Search over pressure for a target volume per atom in In2Si2O7 (C2/m)

At what pressure does the volume per atom of In2Si2O7 (C2/m) come to 11.23 Å³, within 0.04 Å³? To answer this, we carried out PBEsol calculations with VASP 6.6.1. The setting can take only the values 0, 3, 6 and 12 GPa, and no other values were available for the calculations.

A first run at 0 GPa gives 12.05 Å³. At this point the value is too high. It is known that pressure lowers the volume per atom. Following this, we chose 6 GPa, which gives 11.63 Å³. The linear estimate based on the last two runs is about 11.7 GPa. At 12 GPa, the nearest setting available, the result is 11.26 Å³. The result falls within the tolerance, which completes the search after three runs.